**Crystals that contain nitrogen: locating a crystal with a prescribed effective hole mass**

To identify a crystal with an effective hole mass of 0.28 mₑ (tolerance 0.02 mₑ) among 12 crystals that contain nitrogen, PBE+D3(BJ) calculations were run in CP2K 2026.2 for one candidate at a time. Values of the minimum direct gap from earlier calculations are given for all candidates in the table that follows.

```
candidate          minimum direct gap (eV)
SrCa3Zn2N4 (Amm2)                    0.850
ZnPbNCl (P3m1)                       1.764
Ga2InB2N5 (I-4m2)                    1.563
GaB5Sb3N3 (C2)                       0.805
AlB5As3N3 (C2)                       1.545
Al3InN4 (P3m1)                       1.389
AlB5Sb3N3 (C2)                       0.891
GaAlN2 (R3m)                         2.652
Ga2InN3 (I-4m2)                      0.575
B4PN3 (Pmm2)                         1.434
InAlN2 (P-4m2)                       1.134
InB5Sb3N3 (C2)                       0.613
```

The choice was guided by earlier results for crystals that contain nitrogen, in which a larger minimum direct gap mostly went with a larger effective hole mass. The search began with InAlN2, which gave 0.34 mₑ. Since the value exceeded the target, the next candidate had a smaller minimum direct gap. This was AlB5Sb3N3 (0.891 eV), which gave 0.34 mₑ. The value was above the target. A crystal with a smaller minimum direct gap, GaB5Sb3N3 at 0.805 eV, was calculated next and yielded 0.28 mₑ. This value agreed with the target of 0.28 mₑ within the tolerance, and the crystal was taken as the one sought.